Which of 10 crystals that contain titanium has a density of 9.906 g/cm³ within 0.400 g/cm³? To answer this, the density was calculated candidate by candidate using EAM in LAMMPS 22 Jul 2025. The following table lists the known mean atomic mass of each candidate.

```
candidate              mean atomic mass (u)
TiTaW2 (Cmm2)                           149
TiNi (WC type)                           53
ZrTi (Pmmn)                              70
TiCuPt (half-Heusler)                   102
Mg7Ti (Fm-3m)                            27
TiTaCo6 (P4/mmm)                         73
Zr2TiAl (R-3m)                           64
TiAu8 (I4/mmm)                          180
Ti2TaCo8Mo (P3m1)                        70
TiFeNi3Pt3 (P-4m2)                      108
```

For crystals that contain titanium, earlier results indicate that the density tends to be higher when the mean atomic mass is higher. This was used to select the next candidate. The first candidate is Mg7Ti, with a density of 2.083 g/cm³. The value lies below the target. TiCuPt, whose mean atomic mass is higher at 102 u, was calculated next and gives 10.531 g/cm³. The result is too high. The next candidate, TiTaCo6, has a lower mean atomic mass (73 u) and gives 9.683 g/cm³. With this result within the tolerance, the search is complete. It required three runs.